### A survey of crystals that contain oxygen for a prescribed band gap

To find a crystal with a band gap of 2.393 eV, within 0.200 eV, among 14 crystals that contain oxygen, the candidates are calculated successively with PBE in GPAW. The structures used here are those obtained from a previous relaxation with PBEsol.

For each candidate, the mean atomic mass is already available and is listed below.

| candidate | mean atomic mass (u) |
|---|---|
| Si3SnO8 (P3m1) | 27.58 |
| BaZrPb2O7 (Imma) | 68.63 |
| ZrTiSn2O6 (I4mm) | 47.25 |
| Li4H4SeSO10 (P1) | 15.14 |
| LuYO3 (P6_3/mmc) | 62.37 |
| LaLuAl2O6 (I-42m) | 46.38 |
| Sr2TiSnO6 (Fm-3m) | 43.78 |
| BaCaTiO4 (I4mm) | 41.32 |
| BPO4 (I-4) | 17.63 |
| Si3GeO8 (P-4) | 23.74 |
| ZrHfGeSnO8 (Pmmm) | 49.09 |
| HfTiTa2O8 (Immm) | 59.69 |
| HfTi3O8 (P-42m) | 37.51 |
| ZrSiO4 (P2) | 30.55 |

In earlier results for crystals that contain oxygen, the mean atomic mass and the band gap mostly move in opposite directions, those with a higher mean atomic mass having a smaller band gap. This serves as a guide to the choice.

The first calculation, for ZrTiSn2O6, gives a band gap of 1.487 eV. To raise the result, the search moves to a lower mean atomic mass, selecting BaCaTiO4 (41.32 u). The value obtained is 1.854 eV. The last two results, joined by a straight line, point to a mean atomic mass of about 32.61 u. This is best matched among the remaining candidates by ZrSiO4 (30.55 u), for which the value is 4.556 eV. On a linear estimate, the target should be met at a mean atomic mass near 39.17 u. HfTi3O8, with a mean atomic mass of 37.51 u, is the nearest of the remaining crystals and gives 2.508 eV. The result matches the target of 2.393 eV, so this crystal is the one sought.